### The biaxial strain in the (0001) plane required for a given volume per atom of BaGeF6 (R-3m)

Calculations with TPSS in VASP are used to find the biaxial strain in the (0001) plane at which the volume per atom of BaGeF6 (R-3m) comes to 14.720 Å³, allowing a deviation of 0.030 Å³. It should be understood that results can be obtained solely at 0, +0.8, +1.6 and +2.4 %.

The first run, at 0 %, gives 14.179 Å³.

The next run uses +1.6 % and gives 14.531 Å³. This setting was chosen because the value so far was too low, and stretching a crystal usually gives it more volume.

A straight line through the last two runs reaches the target at about +2.46 %. The nearest available setting is +2.4 %, which gives 14.712 Å³.

At +2.4 % the result, 14.712 Å³, is within the required tolerance. The search is complete after three runs.